It is to be determined at which strain along [001] under uniaxial stress the density of Hf3NbO8 (Pmm2) reaches 9.85 g/cm³, within 0.01 g/cm³. This is answered by calculations with PET-OMAD-S in UPET. The available settings are limited to -2.25, -1.5, -0.75 and 0 %, and no runs are possible at other values.

Starting at -2.25 %, the first result is 9.97 g/cm³. Because stretching a crystal usually lowers its density and the current value is too high, -0.75 % is chosen for the next run. It yields 9.85 g/cm³. The search therefore ends, the target of 9.85 g/cm³ having been reached within the tolerance after two runs.